Which of 11 crystals of space group P3m1 has a shear modulus of 31.96 GPa, within 4.00 GPa? The shear modulus is calculated with PET-OMat-S in UPET 0.3.1, one candidate at a time. The table lists the volume per atom for each candidate, taken from earlier calculations.

| candidate | volume per atom (Å³) |
|---|---|
| Al2GaSbAs2 | 25.81 |
| Sc4AlGa3N8 | 13.04 |
| Ga2InB3N6 | 9.39 |
| Co5Ni2Pt3 | 12.64 |
| Si5Ge5Sn2 | 24.22 |
| Zn5CuTe6 | 28.88 |
| Sc2CS | 20.13 |
| TiVC | 11.98 |
| HfTiNbN3 | 10.81 |
| Mn3Cu2PtSb3 | 19.50 |
| ZrMoCN | 11.18 |

Among crystals of space group P3m1, a larger volume per atom mostly goes with a lower shear modulus, according to earlier results. The choice of candidate follows this.

First up is Ga2InB3N6, with a result of 59.09 GPa. Too high, so the search moves to a larger volume per atom. Sc4AlGa3N8, at 13.04 Å³, gives 63.85 GPa. The result for Sc4AlGa3N8 moved away from the target, against the rule of thumb, so volume per atom is not all that counts. The search goes on. Since the value is too high, Mn3Cu2PtSb3 follows, with its larger volume per atom of 19.50 Å³. The result is 30.56 GPa. This crystal meets the target within the tolerance, which ends the search.